The question was at which biaxial strain in the (11-20) plane the strain normal to the plane of Al4Ag (P-6m2) would reach 1.122 %, within 0.200 %, and we answered it with PET-MAD-S 1.6 calculations in UPET 0.3.1. Only the settings -2, -1, +1 and +2 % are admissible for the calculations.

We opened with a run at +1 %. It returned −0.926 %. Since a crystal that is stretched in a plane usually gets thinner across it, and our value was too low, we went to −2 % next. It came out at 2.556 %. Going by a straight line through the two latest results, the target sat at roughly −0.8 %. The closest setting on offer was −1 %, which came out at 1.163 %. This was close enough to 1.122 %, so no further runs were needed.